InAlN2 (Cm): the share of N replaced by O needed for a wanted maximum gap near the Fermi level

Using PBEsol in VASP 6.6.1, I look for the share of N replaced by O at which InAlN2 (Cm) reaches a maximum gap near the Fermi level of 0.49 eV, within 0.10 eV. Runs are available at 0, 6.25, 12.5 and 25 % and at no other settings.

Starting at 12.5 %, I get 0.81 eV. Too high so far. I probe 6.25 % to see which way the value moves, and obtain 0.89 eV. Wrong direction. I switch to 25 % on the other side and get 0.32 eV. I stop here without a hit. The target, 0.49 eV, falls between the results for the adjacent settings 12.5 % and 25 %, and neither result is close enough. I record 25 % as the closest, with 0.32 eV, and a linear estimate of about 20.7 % for the point where 0.49 eV would be reached.